### Target mean nearest-neighbour distance of Nb3WO8 (P2/m): determination of the required pressure

The pressure at which the mean nearest-neighbour distance of Nb3WO8 (P2/m) reaches 1.996 Å within 0.002 Å is sought. It is determined by PBE calculations with VASP 6.6.1. Calculations can be carried out only at 0, 5, 10 and 20 GPa.

The first run, at 20 GPa, gives 1.961 Å.
It is known that pressure usually brings the atoms closer together. With the current value too low, 5 GPa was therefore chosen next, and 1.996 Å was obtained.
With this, 1.996 Å is matched within the tolerance after two runs, and the search is closed.